At what biaxial strain in the (010) plane does the Fermi velocity of Zn2PdRu (Pmm2) reach 3.54 ×10⁵ m/s, within 0.01 ×10⁵ m/s? We answer this with PBE calculations in GPAW. Before the calculations, the structures were relaxed using LDA. We can carry out calculations at -0.5, 0, +0.5 and +1 %, and at no other settings.

Starting at 0 %, we obtain 3.69 ×10⁵ m/s. That is too high, and one run does not show which way to go, so we tried −0.5 % next, which gives 3.78 ×10⁵ m/s.

Linearly, the target should lie near +0.83 %. The closest setting available is +1 %, and it gives 3.54 ×10⁵ m/s. That falls within the tolerance, which ends the search after three runs.